# Searching over the biaxial strain in the (0001) plane for a wanted volume per atom in CoH2O2 (P-3m1)

At which biaxial strain in the (0001) plane does the volume per atom of CoH2O2 (P-3m1) reach 7.61 Å³, within 0.01 Å³? Calculations with r2SCAN+rVV10 in VASP 6.6.1 should answer this. The available settings are -1.5, -1, -0.5 and 0 %, and no others.

The first run, at -1 %, gives 7.52 Å³. We are too low at the moment. Since stretching a crystal usually gives it more volume, 0 % is the sensible next step. It comes out at 7.61 Å³. Close enough to the target of 7.61 Å³. The search ends after two runs.